The question here is which strain along [100] under uniaxial stress brings the minimum direct gap of Al2GaIn3N6 (Cm) to 1.167 eV, within 0.006 eV. I ran r2SCAN in VASP 6.6.1 to find it. The geometries come from an earlier relaxation with PBEsol. The available runs cover -3, -2, -1 and 0 % and nothing in between.

The first run, at 0 %, gives 1.179 eV.

My first run used a setting at one end of the available range, and the value came out too high. That left only the settings on one side. I ran -2 % next, and it gave 1.105 eV.

The target lies between the results at -2 % and 0 %, so I run -1 %, between them. It gives 1.149 eV.

This search has no successful setting. Between the neighbouring settings -1 % and 0 % the result passes the target of 1.167 eV, but neither run lands within the tolerance. I record 0 %, at 1.179 eV, as the closest. A straight line between the two results crosses the target at about -0.4 %.